To find which of 14 crystals that contain oxygen has a formation energy of -0.6120 eV/atom, within 0.0400 eV/atom, we run PBE+D3(BJ) calculations in Quantum ESPRESSO 7.5 on one candidate at a time. We already have the mean atomic mass for all of them, as listed below.

```json
[
  {"candidate": "Si2CO2 (I-4m2)", "mean atomic mass (u)": 20.04},
  {"candidate": "Al3GaAg4Se4O4 (R3m)", "mean atomic mass (u)": 60.13},
  {"candidate": "LiAsO2 (P4mm)", "mean atomic mass (u)": 28.46},
  {"candidate": "Zn2Cd3Sn3O8 (P4mm)", "mean atomic mass (u)": 59.51},
  {"candidate": "PbO (NiAs type)", "mean atomic mass (u)": 111.60},
  {"candidate": "Al2SnPbO6 (P-3m1)", "mean atomic mass (u)": 47.59},
  {"candidate": "CdSn5O6 (Cm)", "mean atomic mass (u)": 66.83},
  {"candidate": "ZnO (zinc blende)", "mean atomic mass (u)": 40.69},
  {"candidate": "CuAuO4F2 (C2)", "mean atomic mass (u)": 45.31},
  {"candidate": "AlCuO2 (P4/mmm)", "mean atomic mass (u)": 30.63},
  {"candidate": "ZnSn3O4 (Amm2)", "mean atomic mass (u)": 60.69},
  {"candidate": "Sb3As5O12 (P1)", "mean atomic mass (u)": 46.59},
  {"candidate": "Tl4O3 (P2_1/m)", "mean atomic mass (u)": 123.65},
  {"candidate": "ZnIn2SiO6 (P-6m2)", "mean atomic mass (u)": 41.91}
]
```

Earlier results for crystals that contain oxygen show that those with a higher mean atomic mass mostly have a higher formation energy. We use this to guide the choice. We start with ZnIn2SiO6. Its formation energy comes out as -1.7129 eV/atom. That is too low, so the next crystal should have a higher mean atomic mass: Tl4O3, with 123.65 u. It gives -0.6298 eV/atom. Tl4O3 gives -0.6298 eV/atom, close enough to -0.6120 eV/atom, so the search ends here after two runs.